Among 8 single layers, we look for an in-plane Young's modulus of 56.68 N/m, within 3.00 N/m, and run CHGNet 0.3.0 in the chgnet package on one candidate at a time. The following table collects the mean nearest-neighbour distance of the candidates, taken from earlier calculations.

```json
[
  {"candidate": "ZrSnP2Cl2", "mean nearest-neighbour distance (Å)": 2.5061},
  {"candidate": "Mo2Se3S", "mean nearest-neighbour distance (Å)": 2.4832},
  {"candidate": "BP", "mean nearest-neighbour distance (Å)": 1.8870},
  {"candidate": "W2Se3S", "mean nearest-neighbour distance (Å)": 2.4848},
  {"candidate": "KF", "mean nearest-neighbour distance (Å)": 2.6568},
  {"candidate": "Zr2HfSe6", "mean nearest-neighbour distance (Å)": 2.6931},
  {"candidate": "BN", "mean nearest-neighbour distance (Å)": 1.4507},
  {"candidate": "Ga6Te5Se", "mean nearest-neighbour distance (Å)": 2.5713}
]
```

Earlier work on single layers shows the in-plane Young's modulus mostly falling as the mean nearest-neighbour distance rises, so candidates with a larger mean nearest-neighbour distance are expected to have a lower in-plane Young's modulus.

We begin with W2Se3S, which gives 70.43 N/m. Since the value lies above the target, we choose a larger mean nearest-neighbour distance and calculate Ga6Te5Se (2.5713 Å), which gives 6.87 N/m. From a linear estimate, the target lies at a mean nearest-neighbour distance of about 2.5035 Å. Among the candidates left, ZrSnP2Cl2 is closest with 2.5061 Å, giving 13.10 N/m. The search rule, applied to the results so far, puts the mean nearest-neighbour distance of the wanted crystal between 2.4848 Å and 2.5061 Å. No remaining candidate has a mean nearest-neighbour distance in that window, so the screening stops here. The nearest value comes from W2Se3S, with 70.43 N/m.